This section finds, by PBEsol calculations in CP2K 2026.2, the biaxial strain in the (001) plane at which the volume per atom of BaPd2Sb2 (P4/mmm) comes within 0.05 Å³ of 25.50 Å³. Calculations are available only at -2, -1, 0, +1 and +2 %.

Run 1: 0 %, result 25.75 Å³.

The result is too high. The next setting, -1 %, was taken on the side indicated by the fact that stretching a crystal usually gives it more volume. It gave 25.51 Å³. The deviation from the target 25.50 Å³ is within the tolerance, so the search stops here.